Which of 12 crystals of four elements has a formation energy of −1.346 eV/atom, within 0.090 eV/atom? The formation energy is calculated for one candidate at a time with r2SCAN in the unnamed code.

Values of the mean nearest-neighbour distance are already available for all candidates from earlier calculations and are summarized in the following table.

| candidate | structure | mean nearest-neighbour distance (Å) |
|---|---|---|
| Y2SiGeO7 | Cm | 1.78 |
| Al2GaIn3N6 | P31m | 1.96 |
| Ta2NbVN4 | Pmm2 | 2.17 |
| Al3Ga5As4P4 | Cm | 2.39 |
| Ba2InPO6 | P4/mmm | 2.05 |
| GeSn2TeSe3 | P1 | 2.72 |
| Bi4TeSO4 | Cmmm | 2.53 |
| GaIn3As2P2 | P-4m2 | 2.53 |
| TaW2CN2 | P-6m2 | 2.20 |
| Mn6NiPtN2 | P4/mmm | 2.00 |
| Al2GaBiSb4 | P-4m2 | 2.72 |
| ZnAl2SiO6 | P4/mmm | 1.90 |

In crystals of four elements, as earlier results show, those with a larger mean nearest-neighbour distance mostly also have a higher formation energy. The search is directed accordingly.

For TaW2CN2, the first candidate, the formation energy comes out as −0.638 eV/atom. With the result above the target, we continue with Mn6NiPtN2, whose mean nearest-neighbour distance is smaller at 2.00 Å. It gives 0.105 eV/atom. The result for Mn6NiPtN2 moved away from the target, against the rule of thumb, so the mean nearest-neighbour distance is not all that counts. The search continues. Since the result is too high, the next candidate should have a smaller mean nearest-neighbour distance. We choose Y2SiGeO7, with 1.78 Å, and obtain −3.170 eV/atom. From the last two results, a linear estimate suggests a mean nearest-neighbour distance of about 1.90 Å. We therefore calculate ZnAl2SiO6, whose mean nearest-neighbour distance of 1.90 Å is the closest left, and obtain −1.365 eV/atom. This crystal is therefore the one that was sought, and the search ends after four runs.